For MgO (rock salt), the biaxial strain in the (111) plane is sought at which the band gap amounts to 5.18 eV, with a tolerance of 0.03 eV. Calculations with SCAN in GPAW 26.7.0 serve to find it. Relaxation of the crystal structures had been carried out with PBEsol before the present calculations were made. The settings open to calculation are restricted to -1, 0, +1 and +2 %.

The first run, at 0 %, gives 5.64 eV. Because the value is too high and the direction of the required change is not yet known, a second calculation is performed at +2 %. The result is 5.17 eV. This value lies within the tolerance of the target, so the search is concluded after two runs. The setting at which exactly 5.18 eV would be reached is estimated by interpolation between the runs as about +1.96 %.